The runs below search for the biaxial strain in the (0001) plane that gives NaN3 (R-3m) an in-plane stress of -0.82 GPa, allowing 0.07 GPa either way. They were done with r2SCAN in VASP 6.6.1. The data set contains runs for -1.6, -0.8, +0.8 and +1.6 %, and for no other settings.

The first setting tried is +1.6 %, and the result is 0.63 GPa. We know that more stretching needs more tensile stress. With the value so far too high, the next run is placed at -0.8 %. It gives -0.38 GPa. A linear estimate from the last two runs gives about -1.85 %. The next run is therefore at -1.6 %, the nearest available setting, and the result is -0.78 GPa. Since this falls within the tolerance, the search is complete.